A crystal with a chosen mean nearest-neighbour distance among crystals that contain hafnium

Which of these 11 crystals that contain hafnium comes to a mean nearest-neighbour distance of 2.1389 Å, within 0.0200 Å? Each is calculated in turn with MACE-MPA-0+D3(BJ) using MACE 0.3.16.

For every candidate, the mean atomic mass is known in advance:

```
candidate           mean atomic mass (u)
Hf3GeO8 (Cm)                        61.3
HfTi3O8 (Immm)                      37.5
HfPtSe4 (P2/m)                     114.9
ZrHfW2N4O4 (Cm)                     63.1
Hf3Ge3N4O6 (Amm2)                   56.6
SrSc2HfO6 (P4/mmm)                  45.2
HfSi3O8 (Immm)                      32.6
HfTi3O8 (C222)                      37.5
ZrHf2SnS8 (P2/m)                    68.6
Zr5HfN6O3 (Cm)                      51.1
CeHfO4 (P4/mmm)                     63.8
```

Earlier results for crystals that contain hafnium show that those with a higher mean atomic mass mostly have a larger mean nearest-neighbour distance. This guides the choice among the candidates.

The calculation for HfTi3O8 (Immm), the first candidate, gives 1.9614 Å. This is too low, so a crystal with a higher mean atomic mass is next: Zr5HfN6O3, with 51.1 u. It gives 2.1348 Å. Its value matches the target of 2.1389 Å within the tolerance, so this is the crystal the search looked for.